The task is to find the share of Sc replaced by La at which ScAs (rock salt) has a transverse speed of sound of 3.382 km/s, within 0.040 km/s. The runs use PBEsol in Quantum ESPRESSO. Runs can be made only at 0, 25, 50 and 100 %. Settings in between cannot be run.

The search begins at 50 %, with a result of 2.842 km/s. This is too low. One run does not show the direction. A second run at 100 % gives 2.599 km/s. The value moved away from the target. A run on the other side, at 25 %, gives 3.038 km/s. The step was in the right direction. It was too small. At 0 % the value is 3.371 km/s. The tolerance is met. The search stops here.